For Ti4Si3Ge (P2/m), the biaxial strain in the (100) plane giving a density of 4.81 g/cm³ within 0.01 g/cm³ is located with r2SCAN calculations in VASP. Runs are restricted to -1, 0, +1 and +2 %, and no other settings can be used.

Starting at +2 %, the result is 4.79 g/cm³.

It is known that stretching a crystal usually lowers its density. With the current value too low, +1 % was therefore chosen next, and 4.82 g/cm³ was obtained. Since the target is reached within the tolerance, the search is complete.